This section searches 10 crystals of space group P4/mmm that contain oxygen for a Young's modulus of 102.2 GPa within 6.0 GPa, calculating one candidate at a time with PBE in VASP. From earlier calculations, the formation energy of the candidates is as follows.

```
candidate  formation energy (eV/atom)
Ba2ZrHfO6                      -3.337
Rb2Sn2O5                       -1.445
TiPbSeO2                       -1.599
Zr2SnPbO6                      -2.402
La2AlRuO6                      -2.640
YPbPO                          -1.178
BaPbO2                         -1.737
CaSnSO2                        -1.534
BaCaHf2O6                      -3.317
WSnO4                          -1.510
```

The selection relies on a trend found earlier for crystals of space group P4/mmm that contain oxygen: a higher formation energy mostly accompanies a lower Young's modulus.

Starting with TiPbSeO2, one obtains 139.7 GPa. The value lies above the target. Choosing a higher formation energy, the next candidate is YPbPO at -1.178 eV/atom, giving 104.6 GPa. The result for YPbPO, 104.6 GPa, meets the target of 102.2 GPa. The search ends after two runs.